Searching crystals that contain caesium for a chosen band gap

Using WC in FLEUR, we search 15 crystals that contain caesium for one with a band gap of 2.027 eV, allowing a deviation of 0.100 eV. Candidates are calculated one at a time. The crystal structures were relaxed beforehand with r2SCAN, a different method from the one used for these calculations. We already have the mean atomic mass for all candidates, as listed below.

```json
[
  {"candidate": "CsPbI2Br (P4/mmm)", "mean atomic mass (u)": 134.76},
  {"candidate": "Cs2AgAsBr6 (Fm-3m)", "mean atomic mass (u)": 92.80},
  {"candidate": "Cs3TeF (Pm-3m)", "mean atomic mass (u)": 109.07},
  {"candidate": "CsRbCd2Br6 (Fm-3m)", "mean atomic mass (u)": 92.26},
  {"candidate": "CsPbCl3 (cubic perovskite)", "mean atomic mass (u)": 89.29},
  {"candidate": "Cs2SnBr3Cl3 (R3m)", "mean atomic mass (u)": 81.18},
  {"candidate": "CsSnI3 (cubic perovskite)", "mean atomic mass (u)": 126.46},
  {"candidate": "CsBi2 (cubic Laves)", "mean atomic mass (u)": 183.62},
  {"candidate": "Cs2CdCl4 (I4/mmm)", "mean atomic mass (u)": 74.29},
  {"candidate": "CsCdCl3 (cubic perovskite)", "mean atomic mass (u)": 70.33},
  {"candidate": "CsH (CsCl type)", "mean atomic mass (u)": 66.96},
  {"candidate": "Cs2Cd2Br3Cl3 (R-3m)", "mean atomic mass (u)": 83.67},
  {"candidate": "CsSnCl3 (cubic perovskite)", "mean atomic mass (u)": 71.59},
  {"candidate": "Cs2IBr (P4/mmm)", "mean atomic mass (u)": 118.16},
  {"candidate": "CsMgF3 (cubic perovskite)", "mean atomic mass (u)": 42.84}
]
```

Earlier results for crystals that contain caesium show that those with a higher mean atomic mass mostly have a smaller band gap. We use this to guide the choice of the next candidate. The first candidate is CsRbCd2Br6, with a band gap of 0.651 eV. The value falls short of the target, so we go to a lower mean atomic mass. For CsH (mean atomic mass 66.96 u), the result is 2.476 eV. From a linear estimate, a mean atomic mass of about 73.18 u should hit the target. Of the remaining crystals, Cs2CdCl4 is closest at 74.29 u, and its result is 3.049 eV. With Cs2CdCl4, the value moved away from the target. The rule of thumb does not hold here, which means the mean atomic mass is not all that counts. We continue. Since the result is above the target, we look for a higher mean atomic mass. CsPbCl3, at 89.29 u, gives 1.954 eV. That is close enough to 2.027 eV, and the search among the crystals is complete.